Which of 11 crystals that contain copper has a maximum zone-centre phonon frequency without LO shift of 469.6 cm⁻¹, within 9.0 cm⁻¹? We calculate the maximum zone-centre phonon frequency without LO shift with PET-OMat-S in UPET, one candidate at a time.

The mean nearest-neighbour distance of each candidate is known from earlier calculations and is listed in the table below.

```json
[
  {"candidate": "ZnCu2SnSe3S", "structure": "Cm", "mean nearest-neighbour distance (Å)": 2.383},
  {"candidate": "CoCu", "structure": "Cmme", "mean nearest-neighbour distance (Å)": 2.414},
  {"candidate": "CoNiCuPt", "structure": "Pmmm", "mean nearest-neighbour distance (Å)": 2.593},
  {"candidate": "CuPdP", "structure": "P-62m", "mean nearest-neighbour distance (Å)": 2.398},
  {"candidate": "In3Cu3Bi2N2", "structure": "P4mm", "mean nearest-neighbour distance (Å)": 2.328},
  {"candidate": "Ti3Cu", "structure": "Pm-3n", "mean nearest-neighbour distance (Å)": 2.570},
  {"candidate": "Al6CuIr", "structure": "P-6m2", "mean nearest-neighbour distance (Å)": 2.518},
  {"candidate": "TaCuBr2F", "structure": "Pmmm", "mean nearest-neighbour distance (Å)": 2.492},
  {"candidate": "TiCuIrW", "structure": "P4mm", "mean nearest-neighbour distance (Å)": 2.615},
  {"candidate": "Ga2TlCuTe4", "structure": "I-42m", "mean nearest-neighbour distance (Å)": 2.720},
  {"candidate": "AlCoNiCu", "structure": "F-43m", "mean nearest-neighbour distance (Å)": 2.471}
]
```

The choice is guided by earlier results for crystals that contain copper, in which a larger mean nearest-neighbour distance mostly goes with a lower maximum zone-centre phonon frequency without LO shift.

1. We start with Ga2TlCuTe4, which gives 166.5 cm⁻¹.
2. The result lies below the target, so we pick In3Cu3Bi2N2, whose mean nearest-neighbour distance of 2.328 Å is smaller. Its result is 463.5 cm⁻¹.

This matches the target of 469.6 cm⁻¹ within the tolerance, so this crystal is the one we were looking for, found after two runs.